The question here is which of 8 crystals that contain lithium has a formation energy of -0.465 eV/atom, within 0.090 eV/atom, with the formation energy calculated for one candidate at a time at the MACE-MPA-0 level in MACE. The table below lists the volume per atom of each candidate, taken from earlier calculations.

```json
[
  {"candidate": "Li2TaOsS6", "structure": "R3", "volume per atom (Å³)": 18.210},
  {"candidate": "LiSbTe2", "structure": "R-3m", "volume per atom (Å³)": 28.689},
  {"candidate": "Li2CS3", "structure": "P6_3/mcm", "volume per atom (Å³)": 15.971},
  {"candidate": "LiNbO3", "structure": "C2/m", "volume per atom (Å³)": 12.664},
  {"candidate": "LiSbS2", "structure": "I4_1/amd", "volume per atom (Å³)": 20.439},
  {"candidate": "Li2AlAg", "structure": "F-43m", "volume per atom (Å³)": 15.587},
  {"candidate": "LiLaHfTiO6", "structure": "F-43m", "volume per atom (Å³)": 12.717},
  {"candidate": "Li5HfAs2N", "structure": "P4/mmm", "volume per atom (Å³)": 14.658}
]
```

For crystals that contain lithium, earlier results show that the volume per atom and the formation energy mostly rise together, with a larger volume per atom usually coinciding with a higher formation energy, and the search made use of this.

The first candidate is Li2TaOsS6, whose formation energy comes out as -0.603 eV/atom.

As the result falls short of the target, the search turns to a crystal with a larger volume per atom, namely LiSbS2 (20.439 Å³), and obtains -0.672 eV/atom.

The value for LiSbS2 departs from the target rather than approaching it, a reminder that the volume per atom is not the only factor involved. Since the target is undershot, the next candidate is LiSbTe2, whose volume per atom is larger at 28.689 Å³, and it returns -0.463 eV/atom.

This value matches the target of -0.465 eV/atom within the tolerance, so this crystal is the one sought.